Which of these 11 crystals that contain tin has a maximum zone-centre phonon frequency without LO shift of 63 cm⁻¹, within 10 cm⁻¹? I calculate the maximum zone-centre phonon frequency without LO shift one candidate at a time, with PET-OMat-S in UPET. The mean atomic mass is known in advance for all candidates:

```
candidate            mean atomic mass (u)
Si3Ge3Sn2 (Cm)                      67.45
InCuAu2Sn4 (P2/m)                  130.89
Ni2HgSn (P-3m1)                    109.17
SnBi (rock salt)                   163.84
Sn2Pb3Te3Se2 (Imm2)                139.98
ZnSnN2 (P3m1)                       53.03
Ni3Cu3Sn2 (Pmm2)                    75.52
CrAgSnS4 (P2/m)                     58.12
Cs2SnCl6 (Fm-3m)                    66.36
Cu3Au3Sn2 (Amm2)                   127.37
K4SnP2 (R-3m)                       48.15
```

For crystals that contain tin, I know from earlier results that the maximum zone-centre phonon frequency without LO shift is mostly lower when the mean atomic mass is higher. I pick candidates accordingly.

Ni3Cu3Sn2 comes first. It gives 233 cm⁻¹.

That is above the target. Next is Cu3Au3Sn2, with a higher mean atomic mass of 127.37 u. Result: 172 cm⁻¹.

Too high. Moving to a higher mean atomic mass, the next choice is SnBi (163.84 u), which yields 67 cm⁻¹.

This crystal meets the target. Done after three runs.